### Setting the pressure for a given mean nearest-neighbour distance of HfTi3Nb2N6 (P3m1)

This page records a search for the pressure that gives HfTi3Nb2N6 (P3m1) a mean nearest-neighbour distance of 2.156 Å, within 0.001 Å. All runs were made with r2SCAN in the unnamed plane-wave code. Runs can be performed at the following settings only: 0, 2, 4 and 6 GPa.

First, 0 GPa is tried. This gives 2.160 Å.

It is known that pressure usually brings the atoms closer together. With the current value too high, the search was therefore moved to 4 GPa, which gave 2.151 Å.

A straight line through the last two runs reaches the target at about 1.8 GPa. The nearest available setting, 2 GPa, gives 2.156 Å.

The target of 2.156 Å is reached within the tolerance. No further settings were tried.

All runs described above are listed in the table below, in the order in which they were carried out.

```
pressure (GPa)  mean nearest-neighbour distance (Å)
0                                             2.160
4                                             2.151
2                                             2.156
```